**Search over biaxial strain in the (110) plane for a target volume per atom of ZnGa4CdO8 (F-43m)**

The question is which biaxial strain in the (110) plane brings the volume per atom of ZnGa4CdO8 (F-43m) to 11.00 Å³ within 0.02 Å³. It is answered by runs with SevenNet-l3i5 in SevenNet. The available settings are limited to -3.6, -2.4, -1.2 and 0 %.

At 0 %, the first calculation gives 11.41 Å³.

So far the value is too high. It is known that stretching a crystal usually gives it more volume. This points to −1.2 % as the next setting. The result is 11.26 Å³.

The linear estimate from the last two runs is about −3.3 %. The next run uses the nearest available setting, −3.6 %, and gives 10.99 Å³.

The run at −3.6 % gives 10.99 Å³, which meets the target. The search took three runs.